The question was at which biaxial strain in the (0001) plane the in-plane stress of In3AsP2 (P3m1) would come to 1.318 GPa, with a tolerance of 0.300 GPa. Calculations with LDA in Quantum ESPRESSO were used to answer it. Runs were limited to -2, -1, +1 and +2 %, and the answer was sought among these settings only.

A first run was made at -1 %. It gave -1.445 GPa. The result was too low, and it is known that more stretching needs more tensile stress. The search therefore moved to +1 %, which gave 1.381 GPa. The value fell within the tolerance around the target of 1.318 GPa, which ended the search.